# A target band gap among crystals of space group R3m

Which of 10 crystals of space group R3m has a band gap of 1.02 eV, within 0.10 eV? The band gap is calculated with HSE06 in VASP, one candidate at a time. The atomic positions and cells come from an earlier relaxation with PBEsol. Before any calculation, the mean atomic mass of every candidate is at hand:

```
candidate    mean atomic mass (u)
Ge6BiAs                     89.96
Mg4CdTe5                    84.76
BaSr2TiCrO8                 41.57
AlB4As4N                    38.39
Ge4SnTe2S3                  76.06
LiScNCl                     25.34
ZnS                         48.72
Si3Ge                       39.22
Al5As2P3                    37.77
Mg3Hg2SeS4                  68.13
```

For crystals of space group R3m, the mean atomic mass and the band gap tend to move in opposite directions. Earlier results show that a higher mean atomic mass mostly means a smaller band gap. The search follows that hint.

The first calculation is for BaSr2TiCrO8. It yields 2.71 eV. This is above the target. A candidate with a higher mean atomic mass should help, and Mg3Hg2SeS4 has one, at 68.13 u. Its result is 1.12 eV. It lies within the tolerance, so this is the crystal that was sought. The search took two runs.